**Strain along [010] under uniaxial stress as a means of setting the mean nearest-neighbour distance of Al2Ga3InSb6 (Cm)**

This study identifies, by calculation, the strain along [010] under uniaxial stress required for the mean nearest-neighbour distance of Al2Ga3InSb6 (Cm) to equal 2.6595 Å within 0.0004 Å. All runs use PBEsol as implemented in VASP 6.6.1. No settings other than -2.4, -1.6, -0.8 and 0 % were included in the calculations.

An initial run at 0 % yields 2.6623 Å. The result to date is too high. It is established that stretching a crystal usually moves its atoms apart, so the search continues with -1.6 %, for which a value of 2.6570 Å is obtained. The last two runs, joined by a straight line, indicate a setting of about -0.85 %. The nearest available choice is -0.8 %, returning 2.6596 Å. This value meets the target within the tolerance, and no further calculations are required.